This section determines the pressure for which Si3C (P-4m2) attains a mean nearest-neighbour distance of 2.054 Å, to within 0.002 Å, using PBE calculations in GPAW 26.7.0. Only the settings 0, 3, 6 and 9 GPa are available for the runs.

As a starting point, a run at 0 GPa yields 2.071 Å. Pressure usually brings the atoms closer together, as is known from physics. With the current value too high, this fixes the side on which the next setting lies, and 6 GPa was therefore run. Its result was 2.038 Å. A linear estimate from the last two points puts the target at roughly 3.1 GPa. The next run is therefore made at 3 GPa, the nearest available setting, and gives 2.054 Å. This is within the tolerance, and the search ends here after three runs.